## Transverse strain of Mg2Cd3Ag3 (P-6m2) as a function of strain along [1-100] under uniaxial stress

Question: at which strain along [1-100] under uniaxial stress does the transverse strain of Mg2Cd3Ag3 (P-6m2) reach 0.367 %, within 0.050 %? We answer this with PBEsol calculations in VASP 6.6.1. Runs are only possible at -1.6, -0.8, +0.8 and +1.6 %.

The first run, at +0.8 %, gives -0.212 %. The last result is too low. The relevant physics is that a crystal that is stretched in one direction usually shrinks across it. -1.6 % lies on the side this suggests. Its result is 0.472 %.

The runs at -1.6 % and +0.8 % lie on either side of the target. A run at -0.8 %, between them, gives 0.229 %. -1.6 % and -0.8 % are neighbours among the available settings. Their results bracket the target of 0.367 %. Neither result is close enough. The better of the two is -1.6 %, which gives 0.472 %. On a straight line between them, the target would sit at about -1.25 %.

Here is the full list of runs. The order is the order in which they were made.

```
strain (%)  transverse strain (%)
0.8                        -0.212
-1.6                        0.472
-0.8                        0.229
```